For Si3SnO8 (Immm), the biaxial strain in the (010) plane is adjusted until the band gap comes to 3.206 eV, within 0.070 eV. The band gap is calculated with PBEsol in Quantum ESPRESSO. Runs are available only at -3, -1.5, 0, +1.5 and +3 %.

At 0 %, the first run gives 3.569 eV.

The result is too high. To learn the direction, a second run is made at -1.5 %. It gives 3.929 eV.

From a straight line through the last two runs, the target lies at about +1.5 %. At +1.5 %, the nearest setting, the result is 3.210 eV.

This value lies close enough to the target of 3.206 eV. The search is complete.